Using PBE+rVV10L in VASP, I calculate the band gap of one candidate at a time, looking among 10 crystals of two elements for a value of 0.30 eV within 0.05 eV. Structures had been relaxed with PBE+D3(BJ) prior to these runs.

The table shows the mean atomic mass, which is known for all candidates.

\begin{tabular}{lr}
\hline
candidate & mean atomic mass (u) \\
\hline
ZrTe2 (CdI2 type) & 115.5 \\
As2Te3 (C2/m) & 106.5 \\
VCl2 (C2/m) & 40.6 \\
HfTe5 (Cmcm) & 136.1 \\
AgF2 (Pbca) & 48.6 \\
GaS (P6\_3/mmc) & 50.9 \\
SnSe2 (CdI2 type) & 92.2 \\
MoTe2 (P2\_1/m) & 117.0 \\
GaTe (P-6m2) & 98.7 \\
TeSe5 (C2) & 87.1 \\
\hline
\end{tabular}

Among crystals of two elements, a higher mean atomic mass has mostly gone with a smaller band gap in earlier results. This guides which candidate I try next.

1. My first run is for MoTe2. The band gap is 0.00 eV.
2. The result is below the target. Next is GaTe, whose mean atomic mass is lower at 98.7 u. It gives 0.16 eV.
3. A linear estimate places the target at about 82.7 u in mean atomic mass. Among the remaining crystals, TeSe5 (87.1 u) is nearest. Its result is 0.30 eV.

TeSe5 gives 0.30 eV, close enough to 0.30 eV. That took three runs in all.